The question is at which pressure the lattice parameter a of MgCdC12 (P6/mmm) reaches 4.2749 Å, within 0.0050 Å. Calculations with PET-MAD-S 1.6 in UPET are used to answer it. Runs can be carried out at 0, 5, 10, 15 and 20 GPa, and at no other setting.

The initial run is made at 0 GPa and gives 4.3071 Å. The value so far is too high. It is known that pressure usually shortens the lattice parameters. The next run therefore uses 10 GPa, which gives 4.2498 Å.

A linear estimate from the last two results points to about 5.6 GPa. The closest setting that can be used is 5 GPa. It yields 4.2734 Å. This lies within the tolerance of the target, and the search ends.